In this example we ask at which biaxial strain in the (001) plane the mean nearest-neighbour distance of LiCl (rock salt) reaches 2.547 Å, within 0.004 Å. We answer the question with calculations using PET-OMat-S in UPET 0.3.1. In the present case, a calculation can be run at 0, +1.2, +2.4 and +3.6 % only.

To begin with, we try 0 %, and the result is 2.571 Å. Since the first run sat at the edge of the available settings and its value was too high, the remaining settings all lie on one side. Of these, +1.2 % is tried next and gives 2.546 Å. This is within the tolerance of the target, so the search ends here after two runs.